# Minimum direct gap of InAlN2 (P3m1) as a function of biaxial strain in the (0001) plane

Which biaxial strain in the (0001) plane gives InAlN2 (P3m1) a minimum direct gap of 1.381 eV, within 0.006 eV? Runs with r2SCAN+rVV10 in VASP settle it. The search is limited to -1.5, -0.75, 0, +0.75 and +1.5 %, as runs at other settings are not possible.

First run: -1.5 %, result 1.278 eV.

Starting at the extreme setting left a value that is too low. Every remaining setting lies on one side. The next run uses 0 % and gives 1.359 eV.

A straight line through the last two runs reaches the target at about +0.41 %. The nearest available setting is +0.75 %, which gives 1.383 eV.

Close enough to the target. Search finished after three runs.